# Choosing the strain along [100] under uniaxial stress for a target minimum direct gap in Al5InSb6 (C222)

Our goal here: a minimum direct gap of 1.009 eV for Al5InSb6 (C222), within 0.008 eV, by choosing the right strain along [100] under uniaxial stress. All runs are done with PBEsol in GPAW. Calculations are limited to this set: 0, +1.2, +2.4 and +3.6 %.

Starting at +1.2 %, we obtain 1.070 eV.

That is too high. One run does not tell us which way to go, so we make a second run at +3.6 %, which gives 0.945 eV.

Fitting a straight line to the last two points gives about +2.4 %. The closest setting we can use is +2.4 %, with a result of 1.010 eV.

That falls within the tolerance, so the search is finished.

All runs from this page are collected below, in the order in which they were done.

```
strain (%)  minimum direct gap (eV)
1.2                           1.070
3.6                           0.945
2.4                           1.010
```